# On the choice of biaxial strain in its plane that gives CaPb3I8 (single layer) a desired film height

The question here is at which biaxial strain in its plane the film height of CaPb3I8 (single layer) reaches 3.70 Å, within 0.01 Å, and calculations with PBE in the unnamed plane-wave code are used to answer it. The calculations, however, can be carried out only at the settings 0, +0.75, +1.5 and +3 %, and the answer must therefore be sought among these values.

At 0 %, the starting point, the result is 3.74 Å. The search began at an end of the available settings, where the result proved too high. With every remaining option on the opposite side, the natural next step was +1.5 %, and it produced 3.66 Å.

Taking the last two results as lying on a straight line gives an estimate of about +0.75 % for the target. The closest setting available is +0.75 %, where the calculation gives 3.70 Å. The result falls within the tolerance of the target, and the search is complete after three runs.